The question here is which strain along [110] under uniaxial stress brings the mean nearest-neighbour distance of CaTi2PbO6 (P4mm) to 1.989 Å, within 0.001 Å. I ran LDA in CP2K to find it. The available runs cover -2.4, -1.2, 0, +1.2 and +2.4 % and nothing in between.

My first calculation is at +2.4 %. It gives 1.995 Å. With the value too high, I used what is known from physics: stretching a crystal usually moves its atoms apart. That pointed me to +1.2 %, and the run gave 1.989 Å. That is close enough, so no further runs were needed.